# Finding a crystal with a set volume per atom among crystals of three elements

Target: a volume per atom of 14.8 Å³, within 0.7 Å³. Candidates: 15 crystals of three elements. Each is calculated in turn with PBE in VASP 6.6.1. The mean atomic mass is available for all candidates. The table shows it.

| candidate | mean atomic mass (u) |
|---|---|
| NbBe3As (Pm-3m) | 39 |
| NbAgCl3 (cubic perovskite) | 61 |
| Mg3IrSn2 (P4/mmm) | 84 |
| Al2BiP (P-4m2) | 73 |
| GaAg3S2 (P6/mmm) | 76 |
| ZnAg3Sb (Pm-3m) | 102 |
| NaAl2O3 (Cm) | 21 |
| ZnBeSe2 (P-4m2) | 58 |
| LaHfF5 (P4/mmm) | 59 |
| RbSnTe (P4/nmm) | 111 |
| In4PtSe (Cmmm) | 122 |
| Nb2SnTe3 (Cmmm) | 115 |
| SrHgIr3 (cubic perovskite) | 173 |
| ZrInS3 (P4/mmm) | 60 |
| BaMg3H4 (P3m1) | 27 |

Guide for the search: earlier results for crystals of three elements. In these, the volume per atom is mostly larger where the mean atomic mass is higher.

The first calculation is for BaMg3H4. The result is 17.0 Å³. The last result is too high. A crystal with a lower mean atomic mass is next. This is NaAl2O3, with a mean atomic mass of 21 u. It gives 15.3 Å³. The tolerance is met. This crystal is the result of the search.